# Which of the phosphorus-doped crystals that contain selenium has the substitution energy we want

Here the search runs over 11 phosphorus-doped crystals that contain selenium: the aim is a substitution energy of 0.70 eV, within 0.08 eV, and each candidate is calculated on its own with SevenNet-l3i5 in SevenNet.

Here are the candidates alongside their change in volume per atom, as found in earlier calculations.

| candidate | crystal structure | defect | change in volume (%) |
|---|---|---|---|
| Cd3Se2S | P-3m1 | P-doped, cell of 24 atoms | 0.4 |
| Ba3In2SeO5 | P4/mmm | P-doped, cell of 44 atoms | -0.1 |
| Mg2SeS | P3m1 | P-doped, cell of 32 atoms | -0.1 |
| Cd2SeS | P3m1 | P-doped, cell of 36 atoms | 0.4 |
| Zn4TeSe3 | P-43m | P-doped, cell of 32 atoms | -1.9 |
| Na6ZnSe4 | P6_3mc | P-doped, cell of 44 atoms | 0.1 |
| ZrTiSeC | R3m | P-doped, cell of 28 atoms | -0.9 |
| Ge3TeSeS | Cm | P-doped, cell of 24 atoms | -1.9 |
| Sn4TeSe2S5 | Cm | P-doped, cell of 24 atoms | -1.1 |
| YSe | rock salt | P-doped, cell of 32 atoms | -0.1 |
| Pb4SeS3 | Pmmm | P-doped, cell of 32 atoms | -1.0 |

Previous results for phosphorus-doped crystals that contain selenium suggest a useful rule: where the change in volume per atom is larger, the substitution energy is mostly higher too. The search makes use of this.

For P-doped Sn4TeSe2S5, the first crystal calculated, the substitution energy is 1.20 eV.

The last result is too high. Going to a smaller change in volume per atom means P-doped Zn4TeSe3, with -1.9 %, and its result is 0.68 eV.

This crystal is the one the search set out to find.